The aim is to find the share of Se replaced by S giving Ga2Se5 (C2/m) a volume per atom of 22.076 Å³, accurate to 0.200 Å³. Each run is an r2SCAN+D3(BJ) calculation in the unnamed plane-wave code. We can run calculations at 0, 40, 60, 80 and 100 % and at no other settings.

A first calculation at 40 % yields 23.495 Å³.

Too high, then, and with one run there is no telling which direction helps. A run at 60 % follows and yields 22.738 Å³.

On a straight line through the two most recent points, the target would be met at about 77 %. The closest available setting, 80 %, gives 22.089 Å³.

This meets the target of 22.076 Å³ within the tolerance, so no further runs are needed.

All of the runs above are collected in the following table, in the order in which they were made.

\begin{tabular}{lr}
\hline
share replaced (\%) & volume per atom (Å³) \\
\hline
40 & 23.495 \\
60 & 22.738 \\
80 & 22.089 \\
\hline
\end{tabular}